Screening of crystals that contain silicon for a target minimum direct gap

Among 9 crystals that contain silicon, one with a minimum direct gap of 3.962 eV, within 0.200 eV, was sought. The minimum direct gap was calculated for one candidate at a time with VASP 6.6.1 at the mBJ level. The crystal structures had been relaxed beforehand with PBE. The following table lists the candidates together with their known mean atomic mass.

| candidate | mean atomic mass (u) |
|---|---|
| Mg2SiGeO6 (Cm) | 24.5 |
| Si2SnCO8 (C2) | 26.2 |
| SiGeN2O (Cm) | 28.9 |
| SiGe3Sn4N8 (P1) | 52.1 |
| Si2SnS6 (C2) | 40.8 |
| SiGeO4 (P2) | 27.5 |
| SiGe (Pnma) | 50.4 |
| Hg3SiO5 (P4/nmm) | 78.9 |
| K2SiO3 (C2/c) | 25.7 |

The selection is guided by earlier results for crystals that contain silicon, in which a higher mean atomic mass mostly went with a smaller minimum direct gap. For Si2SnS6, calculated first, the result was 2.269 eV. A result below the target was obtained, so K2SiO3 was selected, having a lower mean atomic mass of 25.7 u. The calculation gave 5.319 eV. Drawing a straight line through the previous two results pointed to a mean atomic mass of about 32.4 u. Among those left, SiGeN2O (28.9 u) was closest. Its result was 4.815 eV. The search was ended without a match. From the results obtained so far and the rule by which the search was guided, the mean atomic mass of the wanted crystal is expected to lie between 28.9 u and 40.8 u, but none of the untried candidates falls in that interval. The closest result was obtained for SiGeN2O, with 4.815 eV.